# Crystals of space group R-3m: screening by c-axis lattice thermal conductivity at 300 K

Target: a c-axis lattice thermal conductivity at 300 K of 191.5 W/(m K) (within 0.3 W/(m K)) among 10 crystals of space group R-3m. Candidates are calculated one at a time with PBEsol using GPAW 26.7.0. Each candidate with its known mean atomic mass:

```
candidate,mean atomic mass (u)
Ca2AsBr,58.7
Ba2PBr,96.4
LiScS2,29.0
CdCN2,38.1
B6O,11.6
NaLaSe2,80.0
KLaS2,60.5
NaInSe2,73.9
RbLuS2,81.1
RbScS2,48.6
```

Within crystals of space group R-3m, earlier data link a higher mean atomic mass with a lower c-axis lattice thermal conductivity at 300 K in most cases. This guides the choice, and the rule is not applied beyond crystals of space group R-3m. Starting with Ca2AsBr, the calculated c-axis lattice thermal conductivity at 300 K is 1.2 W/(m K). This is too low, so a crystal with a lower mean atomic mass is next: LiScS2, with 29.0 u. It gives 2.4 W/(m K). The next candidate, B6O, has a lower mean atomic mass of 11.6 u and gives 191.4 W/(m K). The search stops here, since this crystal meets the target. Total: three runs.